At which share of Ge replaced by C does SiGe (Pm) attain a lattice parameter b of 3.25 Å, to within 0.03 Å? This was determined from PBE calculations performed with VASP. Calculations are available only at the following settings: 0, 33.3, 66.7, 83.3 and 100 %.

At 100 %, the calculation gives 3.06 Å. A value below the target at the limiting setting restricted the search to the settings on the opposite side. Accordingly, 66.7 % was chosen for the second run, and it gave 3.33 Å. A linear estimate from the last two results places the target near 77 %. At the closest available setting, 83.3 %, we obtain 3.18 Å. Between the neighbouring settings 66.7 % and 83.3 %, the computed values enclose the target of 3.25 Å, yet both lie outside the tolerance. The best available result is therefore that of 83.3 %, 3.18 Å. On linear interpolation, the target would be reached at approximately 76 %.